**Biaxial strain in the (001) plane as a handle on the volume per atom of ZnS (zinc blende)**

For ZnS (zinc blende), we want the biaxial strain in the (001) plane that gives a volume per atom of 19.49 Å³ within 0.02 Å³. Calculations with Stillinger-Weber in LAMMPS settle this. We can run the calculations at -3, -2, -1 and 0 %, and at no other settings.

We start at 0 % and obtain 19.75 Å³. Our value is too high. It is known that stretching a crystal usually gives it more volume. Following that, we try -1 % and obtain 19.61 Å³. From the last two runs, a linear estimate places the target at about -1.9 %. At -2 %, the nearest available setting, we obtain 19.48 Å³. This is within the tolerance, so the search ends here.